Among 8 crystals of space group R3m, which one reaches a net spin moment per atom of 1.2 μB, within 0.1 μB? Candidates are calculated one by one with r2SCAN in VASP 6.6.1.

The table below lists the density of states near the Fermi level of each candidate, as known from earlier calculations.

```
candidate	DOS within 0.2 eV of the Fermi level (states/eV per atom)
HfNb2CrC4	0.260
SrTiO2	0.780
CoBiO3	0.621
CoNi3Ag4	0.667
Co3Ni3Pd	1.016
ZrVSiC	0.481
Fe2Co2Pt	0.798
Co3Ni3Ru	1.143
```

Earlier results for crystals of space group R3m show that those with a higher density of states near the Fermi level mostly have a larger net spin moment per atom, which helps guide the choice.

A first run on SrTiO2 yields 0.0 μB.

The value falls short, so the choice falls on Co3Ni3Ru, which has a higher density of states near the Fermi level of 1.143 states/eV per atom. It gives 1.2 μB.

It falls within the tolerance, so the crystal has been found.